For PtSnSe2S2 (Pm) we ask which strain along [010] under uniaxial stress gives a transverse strain of 0.5 % within 0.1 %. The answer comes from a series of MACE-MPA-0+D3(BJ) calculations carried out in MACE. The available settings are -2.4, -1.2, +1.2 and +2.4 %, and no others can be used for a run.

The first run, at +1.2 %, gives -0.5 %.

So far the result is too low. We know that a crystal that is stretched in one direction usually shrinks across it, and this tells us which side to move to. The next setting is -1.2 %, and it gives 0.5 %.

Since this lies within the tolerance, we stop here.